The biaxial strain in the (110) plane required for a chosen strain normal to the plane in Ge3Pb (P-4m2)

We wish to determine the biaxial strain in the (110) plane for which Ge3Pb (P-4m2) has a strain normal to the plane of 0.49 %, allowing a tolerance of 0.09 %. Each trial is a calculation with r2SCAN, carried out in VASP 6.6.1. Only the settings -1, -0.5, +0.5 and +1 % may be used for runs. Intermediate values are not accessible.

Starting at +1 %, we obtain -0.90 %. We know from physics that a crystal that is stretched in a plane usually gets thinner across it. With the present value too low, the appropriate next setting is +0.5 %, and the calculation there gives -0.45 %. A straight line through the last two runs reaches the target at about -0.54 %. The nearest available setting is -0.5 %, which gives 0.43 %. This value is close enough to 0.49 %, and the search is complete after three runs.